The question is at which pressure the band gap of MgGe2PbN4 (Cm) equals 1.85 eV, to within 0.01 eV. It is answered by HSE06@PBE calculations carried out in GPAW. The crystal structures were relaxed beforehand with PBE. Runs are available only at the following settings: 2.5, 5, 7.5 and 10 GPa.

Run 1, at 7.5 GPa: 1.87 eV. Since the value exceeds the target and a single point gives no slope, a run at 5 GPa follows. Result: 1.93 eV.

Direction wrong. Next run on the opposite side, at 10 GPa: 1.81 eV. Since the target of 1.85 eV lies between the results for the adjacent settings 7.5 GPa and 10 GPa, and neither is within the tolerance, the search stops here. Best result: 7.5 GPa, with 1.87 eV. The straight line joining both results crosses the target at roughly 8.3 GPa.